Which of 13 crystals of two elements has a band gap of 3.4 eV, within 0.2 eV? To answer this, candidates are calculated one after another with PBE+D3 in GPAW. Below, the table lists the mean atomic mass of each candidate, which is already known.

| candidate | mean atomic mass (u) |
|---|---|
| ZnF2 (rutile) | 34.5 |
| Ag2O (Pn-3m) | 77.2 |
| Li2S (antifluorite) | 15.3 |
| SiS2 (P6_3/mmc) | 30.7 |
| LiPb (CsCl type) | 107.1 |
| GaN (zinc blende) | 41.9 |
| LaP (rock salt) | 84.9 |
| MgBr2 (R-3m) | 61.4 |
| Li2Te (antifluorite) | 47.2 |
| SiO2 (P6_222) | 20.0 |
| Mg2Sn (antifluorite) | 55.8 |
| BSb (zinc blende) | 66.3 |
| InP (zinc blende) | 72.9 |

For crystals of two elements, earlier results show that a higher mean atomic mass mostly goes with a smaller band gap, and the choice of candidates followed this trend.

Starting with InP, the calculated band gap is 0.6 eV.

This is too low, so a crystal with a lower mean atomic mass is next: ZnF2, whose mean atomic mass is 34.5 u. It gives 3.5 eV.

The search stopped here, since this crystal gives the required value within the tolerance.